This section determines the biaxial strain in the (0001) plane at which Zr3Mo3Si2 (R32) attains a density of 7.64 g/cm³, with a tolerance of 0.02 g/cm³. All runs use PBEsol in VASP. Calculations can be run only at the settings -2, -1, 0, +1 and +2 %.

The search starts at 0 %, where the value is 7.72 g/cm³. At this stage the value is too high. Because stretching a crystal usually lowers its density, the search moves to +1 %. The result is 7.64 g/cm³. This lies within the tolerance. The search ends here.